Calculations with PBEsol, run in VASP, can tell us at which biaxial strain in the (010) plane the density of Si3Ge3N8 (Pm) comes to 4.21 g/cm³, within a tolerance of 0.01 g/cm³. The calculations can only be carried out at a fixed set of settings, namely -0.8, 0, +0.8 and +1.6 %.

Starting at -0.8 %, the calculation returns 4.37 g/cm³.

The value so far is too high. Since stretching a crystal usually lowers its density, the next setting to try is +0.8 %, on the side this points to. It gives 4.26 g/cm³.

The last two points, joined by a straight line, suggest about +1.53 %. So the next run is at +1.6 %, the nearest setting, with a result of 4.21 g/cm³.

That result lies within the tolerance, and the search ends here, after three runs.